This part of the report searches for the biaxial strain in the (001) plane that gives LuH2 (fluorite) a product of resistivity and mean free path of 13.842 ×10⁻¹⁶ Ω m², within 0.020 ×10⁻¹⁶ Ω m², based on calculations with PBEsol in the unnamed plane-wave code. Only the settings 0, +0.75, +1.5 and +2.25 % were available for the runs.

The first run, at 0 %, gives 13.712 ×10⁻¹⁶ Ω m².

A value below the target was obtained in the first run, which used a setting at one end of the range. The search is therefore continued on the one remaining side, with +0.75 %. The result is 13.813 ×10⁻¹⁶ Ω m².

Since the last change moved the value the right way but not far enough, I went further to +1.5 %, where the result is 13.891 ×10⁻¹⁶ Ω m².

Neither +0.75 % nor +1.5 % meets the tolerance, although the target of 13.842 ×10⁻¹⁶ Ω m² lies between their results and the two settings are neighbours. The closest result is 13.813 ×10⁻¹⁶ Ω m², from +0.75 %. Drawing a straight line between both results gives about +1.03 % for the target.

Every run described in this section appears in the table below, ordered from first to last.

| strain (%) | resistivity × mean free path (×10⁻¹⁶ Ω m²) |
|---|---|
| 0 | 13.712 |
| 0.75 | 13.813 |
| 1.5 | 13.891 |